Matching a target formation energy within a set of crystals of space group Pmm2

The aim of this numerical experiment is to find, among 14 crystals of space group Pmm2, one whose formation energy is -0.4444 eV/atom within 0.1000 eV/atom. The formation energy is calculated with PBE in Quantum ESPRESSO 7.5, one candidate at a time.

Earlier calculations provide the mean nearest-neighbour distance for every candidate, and these values are collected in the table below.

\begin{tabular}{lr}
\hline
candidate & mean nearest-neighbour distance (Å) \\
\hline
In2SbP & 2.692 \\
MnCoCuPd & 2.538 \\
Sr2CdGeO5 & 2.086 \\
MgZn3Se4 & 2.494 \\
RbYSeO & 2.499 \\
VWC2 & 2.155 \\
LiHf2AlO6 & 1.974 \\
MgZnFeNi & 2.611 \\
Cd8Te6SeS & 2.747 \\
AlInAsP & 2.477 \\
Nb3VCN3 & 2.135 \\
SrZr2SnO6 & 2.132 \\
Fe2CoPt & 2.477 \\
TaWN2 & 2.216 \\
\hline
\end{tabular}

The choice of candidate follows a trend seen in earlier results for crystals of space group Pmm2: where the mean nearest-neighbour distance is larger, the formation energy is mostly higher as well.

The search starts with TaWN2, whose formation energy is calculated to be -0.6319 eV/atom. Because the last result is too low, we move to AlInAsP, whose mean nearest-neighbour distance of 2.477 Å is larger. The calculation yields -0.3778 eV/atom. The calculation for AlInAsP gives -0.3778 eV/atom, which is within the tolerance, so the search is complete after two runs.